Here is how I found the pressure at which Sb (R-3m) has a density of 6.79 g/cm³, to within 0.01 g/cm³. All runs were done with PBE+D3(BJ) in CP2K. Runs are possible only at 0, 0.5, 1 and 2 GPa, so that is the set of settings to choose from.

To begin with I tried 0.5 GPa, which gave 6.72 g/cm³. The value so far was too low, and since pressure raises the density, the next setting had to lie on the side that corrects this. I chose 1 GPa, which gave 6.79 g/cm³. Since this lies within the tolerance, the search was complete after two runs.